Debye temperature of crystals of space group Cm: screening for a target value

A crystal with a Debye temperature of 403.5 K (tolerance 20.0 K) is sought among 17 crystals of space group Cm. Each candidate is calculated in turn, using PET-OMat-S in UPET. For reference, the mean nearest-neighbour distance of each candidate, known from previous calculations, is tabulated here.

```
candidate   mean nearest-neighbour distance (Å)
Pd3Sn2Sb2                                  2.74
AlGa5As2P4                                 2.40
ScAl3In2N6                                 1.98
Al5Co4Au                                   2.43
Ba3SrPb4                                   3.41
NbW2CN2                                    2.06
CrFe10W                                    2.43
TiReSnTe6                                  2.77
GaIn2AsP2                                  2.50
Ni3SiSn3                                   2.51
Hf2Ta3CN4                                  2.19
Zr2Hf2CN3                                  2.27
Si6GeSn2C3                                 2.09
Ga3In4AsP6                                 2.46
MnZnS2                                     2.37
Al2GaB3N6                                  1.65
Al3Ga3AsN5                                 1.98
```

The selection was guided by earlier results for crystals of space group Cm, according to which those with a larger mean nearest-neighbour distance mostly have a lower Debye temperature.

The first candidate is ScAl3In2N6. Its Debye temperature comes out as 556.2 K.

Since the result is too high, Zr2Hf2CN3 follows, its mean nearest-neighbour distance being larger at 2.27 Å. It gives 544.8 K.

This is too high, so a crystal with a larger mean nearest-neighbour distance is taken next: Ni3SiSn3, with 2.51 Å. It gives 303.8 K.

The target corresponds, by a straight line through the two latest results, to a mean nearest-neighbour distance of about 2.41 Å. AlGa5As2P4 is closest at 2.40 Å. It gives 391.9 K.

The crystal sought is therefore this one. No further candidates were examined.